Among 11 crystals of space group Fm-3m, the aim is to find one whose density is 4.053 g/cm³, within 0.300 g/cm³. Each candidate is calculated in turn with r2SCAN using VASP.

The mean atomic mass of each candidate is already known and is listed below:

```
candidate   mean atomic mass (u)
Tl2AgBiCl6                  93.8
Rb2PdCl6                    54.5
W3Mo                       161.9
Hg3Sb                      180.9
Cs2SnPbBr6                 107.1
Nb3Ag                       96.6
Rb2AgSbBr6                  88.0
Mg2FeBr6                    64.9
SrCaNb2O6                   41.0
K3InF6                      34.6
Ca2OsH6                     30.7
```

For crystals of space group Fm-3m, earlier results suggest that the density is mostly higher where the mean atomic mass is higher. The choice of candidates follows this trend. The calculation for K3InF6, the first candidate, gives 3.090 g/cm³. The result is below the target. The next candidate, Rb2PdCl6, has a higher mean atomic mass of 54.5 u and gives 3.323 g/cm³. By a linear estimate from the last two results, the target lies near a mean atomic mass of 116.8 u. The closest remaining candidate is Cs2SnPbBr6 (107.1 u), which gives 4.370 g/cm³. Joining the last two results with a straight line points to a mean atomic mass of roughly 91.2 u. Of those left, Tl2AgBiCl6, at 93.8 u, is nearest. It gives 5.144 g/cm³. The result for Tl2AgBiCl6 does not follow the rule of thumb and lies further from the target. Other factors besides the mean atomic mass play a part, and the search goes on. Since the value is too high, the search turns to a lower mean atomic mass, choosing Rb2AgSbBr6 (88.0 u). It gives 4.199 g/cm³. Since the value is within the tolerance, this crystal is the answer, and no further crystals need to be checked.